This entry records the search for a crystal, among 11 crystals of space group R3m, with an elastic constant C12 of 43.3 GPa, within 3.0 GPa. The elastic constant C12 is calculated with PET-OMat-S+D3(BJ) in UPET, one candidate at a time.

Previous calculations give the following values of the formation energy for the candidates.

| candidate | formation energy (eV/atom) |
|---|---|
| SnPbAs2 | 0.0883 |
| ZrHfNi2Sn2 | −0.7017 |
| Al7GaTe4Se4 | −0.4297 |
| Ti2InNi2P | −0.5370 |
| HgZnTe2 | −0.2146 |
| Ti2AlNi2P | −0.6776 |
| Al4GaP5 | −0.5436 |
| AlGa4P5 | −0.4406 |
| Ti2GaNi2P | −0.7166 |
| InSbTe2S | −0.2284 |
| HgCdTe2 | −0.2150 |

The search is guided by earlier results for crystals of space group R3m: in these, a higher formation energy is mostly accompanied by a lower elastic constant C12.

1. HgCdTe2 is taken as the starting candidate, and its elastic constant C12 is found to be 31.5 GPa.
2. Too low. The search turns to InSbTe2S, whose formation energy of −0.2284 eV/atom is lower, and finds 44.4 GPa.

The deviation from the target is within the tolerance, which identifies this crystal as the one sought.